Selection among crystals of space group Pa-3 by elastic constant C44

The search covers 13 crystals of space group Pa-3. Its aim is an elastic constant C44 of 101.3 GPa, within 3.0 GPa. Each step is one calculation with PET-OMat-S in UPET. The following table shows the mean nearest-neighbour distance for each candidate. The values come from earlier calculations.

| candidate | mean nearest-neighbour distance (Å) |
|---|---|
| NiP2 | 2.219 |
| InAs | 2.652 |
| RuS2 | 2.259 |
| GaAs | 2.454 |
| SnS2 | 2.617 |
| PdP2 | 2.266 |
| AlSb | 2.667 |
| PtTe2 | 2.752 |
| SnO2 | 2.113 |
| NiAs2 | 2.404 |
| RuTe2 | 2.669 |
| RuSe2 | 2.493 |
| PdTe2 | 2.768 |

The choice of candidate follows a rule for crystals of space group Pa-3. In earlier results, a larger mean nearest-neighbour distance mostly came with a lower elastic constant C44.

The search starts with InAs. The result is 23.9 GPa.

The target is higher. Hence NiP2 is tried, whose mean nearest-neighbour distance is smaller at 2.219 Å. Its value is 69.5 GPa.

A result that is too low calls for a smaller mean nearest-neighbour distance. The candidate SnO2 has 2.113 Å. It yields 101.3 GPa.

This result meets the target of 101.3 GPa. The search ends with this crystal.